Search over pressure for a target mean nearest-neighbour distance of YS (rock salt)

To find out which pressure brought the mean nearest-neighbour distance of YS (rock salt) to 2.7223 Å (within 0.0009 Å), I did a series of calculations in UPET 0.3.1 with PET-OMAD-S. Runs were possible at 0, 0.5, 1 and 1.5 GPa and at no other settings.

The starting point was 0 GPa, and the run there gave 2.7288 Å. Since pressure usually brings the atoms closer together and the current value was too high, the next run went to 0.5 GPa. That run gave 2.7241 Å.

The result had moved toward the target without reaching it, so I pushed on to 1.5 GPa and got 2.7151 Å. Between 0.5 GPa and 1.5 GPa the result crossed the target, so I picked 1 GPa in that range. The result was 2.7195 Å. I stopped once it was clear that no setting would work. 0.5 GPa and 1 GPa are neighbours, and their results enclosed 2.7223 Å, but neither came within the tolerance. A straight line through the two results crosses the target at about 0.70 GPa. The closest actual result was 2.7241 Å, for 0.5 GPa.